**What biaxial strain in its plane gives Mo2TeS3 (single layer) the film height we want?**

The question here is which biaxial strain in its plane brings the film height of Mo2TeS3 (single layer) to 3.951 Å, within 0.009 Å. We answer it with PBEsol calculations in GPAW. Results can be obtained for -3, -1.5, 0, +1.5 and +3 % and nothing in between.

We start at 0 % and get 3.971 Å. It is too high so far, but one run alone cannot tell us which way to move. A second run at -1.5 % gives 4.016 Å. That step went the wrong way, so the next run is on the other side, at +1.5 %. It gives 3.928 Å. Neither 0 % nor +1.5 % works. These neighbouring settings give results on either side of the target of 3.951 Å, but both fall outside the tolerance. The best we can do is 0 %, which gives 3.971 Å, while a straight line between the two results crosses the target at about +0.7 %.